Which of these 8 crystals of two elements has a mean nearest-neighbour distance of 2.2683 Å, within 0.0400 Å? I calculate the mean nearest-neighbour distance one candidate at a time, with PBE in VASP.

The table gives the known mean atomic mass of every candidate.

| candidate | structure | mean atomic mass (u) |
|---|---|---|
| ZnCu3 | P-6m2 | 64.00 |
| Sc2O3 | R3m | 27.58 |
| TiP | NiAs type | 39.42 |
| GdZn | CsCl type | 111.31 |
| BP | R-3m | 20.89 |
| LuHg | CsCl type | 187.78 |
| ScAu3 | P6_3/mmc | 158.97 |
| HoAs | rock salt | 119.93 |

Earlier results for crystals of two elements show that those with a higher mean atomic mass mostly have a larger mean nearest-neighbour distance. I use this to choose candidates. TiP comes first. It gives 2.5140 Å. The result is above the target, so the next pick has a lower mean atomic mass. That is BP, with 20.89 u, and it gives 1.8696 Å. A linear estimate gives a mean atomic mass of about 32.35 u. Among the remaining candidates, Sc2O3 is closest with 27.58 u. It gives 2.0667 Å. I made three runs in total and found nothing. Judging by those results and the search rule, the wanted mean atomic mass lies between 27.58 u and 39.42 u. I have no untried candidate there. The closest I got was 2.0667 Å, for Sc2O3.